**A crystal with the wanted defect formation energy among point defects in crystals that contain gallium**

Goal: find which of 15 point defects in crystals that contain gallium has a defect formation energy of 2.77 eV, within 0.10 eV. We calculate the defect formation energy one candidate at a time with r2SCAN in GPAW 26.7.0.

Below, the table gives each candidate with its maximum shift of a host atom from earlier calculations.

```
candidate    crystal structure                                                defect  max. shift of a host atom (Å)
Ga2BiSe4                P4/nnc                     Cu interstitial, cell of 29 atoms                            0.1
GaRu                 CsCl type                          Ga vacancy, cell of 31 atoms                            0.1
AlGa2As3                Cmc2_1                          Al vacancy, cell of 23 atoms                            0.2
Al3GaSbAs3                 R3m                   As-on-Ga antisite, cell of 32 atoms                            0.2
Ga2Te5                    I4/m                          Ga vacancy, cell of 27 atoms                            0.2
Ga2SeS                       –                   Se vacancy, sheet, cell of 35 atoms                            0.3
AlGa2In2As5                 Cm  As vacancy (next to 3 Ga and 1 In), cell of 29 atoms                            1.0
Li2Ga2SiGe               P-4m2                   Ge-on-Ga antisite, cell of 24 atoms                            0.0
GaInAs2                    R3m                   As-on-Ga antisite, cell of 28 atoms                            0.2
GaAlAs2                   P3m1            As vacancy (site 2 of 6), cell of 35 atoms                            0.4
AlGa7As8                    Pm            As vacancy (site 5 of 6), cell of 31 atoms                            0.7
Ga3AlAs4                  P3m1            As vacancy (site 1 of 4), cell of 31 atoms                            0.5
Al2GaInSe6                  R3            Se vacancy (site 1 of 2), cell of 29 atoms                            1.3
Zr2Ga                   I4/mcm                   Zr-on-Ga antisite, cell of 24 atoms                            0.1
Al2GaBAs4                   Pm                          Ga vacancy, cell of 31 atoms                            0.3
```

Within point defects in crystals that contain gallium, earlier results show that a larger maximum shift of a host atom mostly means a higher defect formation energy. The search relies on this rule for these crystals only.

The As vacancy in AlGa7As8 goes first, with a defect formation energy of 3.73 eV. That is too high, so we move to a crystal with a smaller maximum shift of a host atom: the As vacancy in GaAlAs2, at 0.4 Å. It gives 3.75 eV. The value for the As vacancy in GaAlAs2 drifts away from the target. The maximum shift of a host atom guides the search only in part, and we proceed. Since the value is too high, we try the Cu interstitial in Ga2BiSe4, which has a smaller maximum shift of a host atom (0.1 Å). Result: 1.67 eV. That is too low, so we move to a crystal with a larger maximum shift of a host atom: the Se vacancy in Ga2SeS, at 0.3 Å. It gives 2.80 eV. That matches 2.77 eV, and the search ends with this crystal after four runs.